**A target density for LaScO3 (Pnma): search over the biaxial strain in the (001) plane**

For LaScO3 (Pnma), a density of 5.782 g/cm³ is wanted, within 0.020 g/cm³. The biaxial strain in the (001) plane that gives it is found from MACE-MPA-0 calculations in MACE 0.3.16. Available settings: -2.4, -1.2, 0, +1.2 and +2.4 %. No other settings can be run.

The search is started at 0 %. The result is 5.690 g/cm³. The present value is too low. The side to search is set by a known relation: stretching a crystal usually lowers its density. Accordingly -2.4 % is used. It yields 5.860 g/cm³. The target is placed at about -1.3 % by a straight line through the last two runs. The run at -1.2 %, the nearest setting, gives 5.773 g/cm³. This lies within the tolerance of the target. The search is finished after three runs.